### Band gap of Ga4SnO8 (C2/m) versus biaxial strain in the (100) plane: search for a target value

We search for the biaxial strain in the (100) plane that brings the band gap of Ga4SnO8 (C2/m) to 1.318 eV, within 0.030 eV, using PBE calculations in VASP. Only the settings 0, +1.5, +3 and +4.5 % are accessible to the calculations.

We start at 0 % and obtain 1.867 eV. With the value of the first run too high at the extreme setting, the search can proceed in one direction only. It continues with +3 %, giving 1.520 eV. A straight line through the two latest results meets the target near +4.7 %, so +4.5 % is run next. It gives 1.335 eV. This satisfies the target within tolerance, and the search ends.